The question is which strain along [0001] under uniaxial stress brings the mean nearest-neighbour distance of Al2GaInO6 (P-3m1) to 1.912 Å, within 0.001 Å. It is answered with LDA in VASP 6.6.1. The data set covers 0, +0.75, +1.5 and +2.25 % and no other settings.

At 0 %, the first run gives 1.900 Å. The current value is too low. The next setting is +1.5 %, because stretching a crystal usually moves its atoms apart. The result is 1.908 Å. The last two runs give a linear estimate of about +2.25 %. The next run is at +2.25 %, the nearest available setting. It gives 1.912 Å. That is within the tolerance. In total the search took three runs.